Ga2AsP (P-4m2): vary thickness of a film with (100) faces until the electron affinity is 4.066 eV (tolerance 0.040 eV). Calculated with PBEsol+D3 using SIESTA. Crystal structures were relaxed with PBEsol before these calculations. Runs are available only at 5.9, 9.8, 13.7 and 17.7 Å.

Start at 13.7 Å. Result: 4.189 eV. To see which way to go from a value that is too high, run at 5.9 Å. It gives 4.874 eV. Wrong way. Try 17.7 Å: 4.068 eV. That meets the tolerance. No further runs needed.

Table of runs, in the sequence in which they were carried out:

\begin{tabular}{lr}
\hline
thickness (Å) & electron affinity (eV) \\
\hline
13.7 & 4.189 \\
5.9 & 4.874 \\
17.7 & 4.068 \\
\hline
\end{tabular}